Calculations with BEEF-vdW in VASP 6.6.1 are used to determine the strain along [100] under uniaxial stress at which CdCu2SnSe4 (I-42m) has a volume per atom of 26.074 Å³, to within 0.008 Å³. Calculations are available only at the following settings: -3, -2, -1 and 0 %.

The search opens with a run at 0 %, which gives 26.130 Å³. The current value is too high, and the physics offers a clear guide here: stretching a crystal usually gives it more volume. Following this, the search turns to -2 %, where the value is 26.021 Å³. Fitting a straight line to the last two results gives an estimate of about -1.0 %. The nearest available choice is -1 %, where the calculation returns 26.076 Å³. This meets the target of 26.074 Å³ within the tolerance, which concludes the search after three runs.

The table below lists every run described above, in the order in which it was carried out.

```
strain (%)  volume per atom (Å³)
0                         26.130
-2                        26.021
-1                        26.076
```